For RbKAu2 (Heusler), the pressure is varied until the change in volume per atom reaches -11.316 %, within 0.400 %. Each value comes from optB88-vdW in SIESTA. Settings available for runs: 1, 2, 3 and 4 GPa. Intermediate values are not covered.

We start at 3 GPa and obtain -9.116 %.

The value is too high. With a single point the direction is unclear, so we try 1 GPa, which gives -3.914 %.

A straight line through the last two runs reaches the target at about 3.8 GPa. The nearest available setting is 4 GPa, which gives -11.273 %.

With this result inside the tolerance, the search is complete.